**The pressure at which PbSb2O6 (P-31m) reaches a desired volume per atom**

We look for the pressure that brings the volume per atom of PbSb2O6 (P-31m) to 13.5 Å³, within 0.1 Å³, using vdW-DF-cx calculations in SIESTA 5.4.2. Each candidate setting must come from this list: 0, 3, 6 and 12 GPa.

At 0 GPa, the calculation returns 15.2 Å³. The current value is too high. It is known that pressure lowers the volume per atom, so the search shifts to 6 GPa and finds 14.2 Å³. A linear estimate places the target around 10.2 GPa. We take the nearest setting, 12 GPa, and obtain 13.5 Å³. This result lies close enough to the target of 13.5 Å³, and the search ends after three runs.